### Finding the thickness of a film with (11-20) faces that gives ZnCdO2 (R3m) a chosen minimum direct gap

The target is a minimum direct gap of 1.060 eV for ZnCdO2 (R3m), within 0.020 eV. The setting to vary is the thickness of a film with (11-20) faces. Each run uses PBEsol in VASP 6.6.1. The search is limited to the settings 5, 6.7, 8.4 and 10.1 Å.

We start at 10.1 Å. The result is 0.662 eV.

An extreme setting was tried first. The value there is too low. Only one direction is left open. Setting 8.4 Å is run next. It yields 0.749 eV.

The value moved toward the target but fell short of it. We go further, to 6.7 Å. The result is 0.879 eV.

Right direction, too small a step. The next run goes further, to 5 Å. It returns 1.054 eV.

That lies within the tolerance. The search took four runs.